Finding the biaxial strain in the (100) plane that gives Si2GeN4 (Pm) its target in-plane stress

Goal: find the biaxial strain in the (100) plane at which the in-plane stress of Si2GeN4 (Pm) reaches -2.0 GPa, within 0.4 GPa. We run PBEsol calculations in GPAW 26.7.0. We can run the calculations only at -1, -0.5, +0.5 and +1 %.

First run at -1 %: -4.2 GPa. So far the value is too low, and more stretching needs more tensile stress. This points to +0.5 % as the next setting. It gives 2.0 GPa.

Drawing a straight line through the last two points puts the target near -0.47 %. At -0.5 %, the nearest option, we obtain -2.1 GPa. This meets the target of -2.0 GPa, so no further runs are needed.